**A crystal with a set work function among films with (100) faces that contain tin**

14 films with (100) faces that contain tin are candidates. Target work function: 4.469 eV, within 0.050 eV. Each is calculated in turn with PBEsol in VASP.

Each candidate already has a calculated mean nearest-neighbour distance, listed below.

```
candidate,crystal structure,film,mean nearest-neighbour distance (Å)
Sc2Ni2Sn(100),P4/mbm,10.5 Å,2.5593
PdSn(100),Pnma,12.2 Å,2.6670
BaSn(100),Cmcm,10.7 Å,3.2170
InCuAgSn(100),Pmn2_1,6.2 Å,2.6122
Ti3AlGaSn(100),–,"8 Å, Sn at the surface",2.7500
In6Sn(100),C2/m,11.2 Å,3.1732
Ag2PdSn(100),Pmn2_1,4.7 Å,2.7640
Cu2AgSn(100),Pmn2_1,8.9 Å,2.6508
Si2GeSnC2(100),I-4m2,6.9 Å,2.0083
Pt4Si2GeSn(100),–,"7 Å, Sn at the surface",2.4289
Al3Sn(100),I4/mmm,10.6 Å,2.9446
Ge2Sn(100),–,"9 Å, Ge at the surface",2.8770
Sn4PbTe4Se(100),I4/mmm,6.6 Å,2.9584
BaZn2Sn2(100),–,"7 Å, Ba at the surface",2.8829
```

Earlier results for films with (100) faces that contain tin show that those with a larger mean nearest-neighbour distance mostly have a smaller work function. This guides the choice.

1. Beginning with Sn4PbTe4Se(100), the result is 4.269 eV.
2. The result is too low, so Ge2Sn(100) follows, its mean nearest-neighbour distance smaller at 2.8770 Å. Result 4.376 eV.
3. By a straight line through the last two points, the target lies near 2.8063 Å in mean nearest-neighbour distance. Ag2PdSn(100) (2.7640 Å) is nearest and gives 4.432 eV.

That meets the target. The search ends with this crystal after three runs.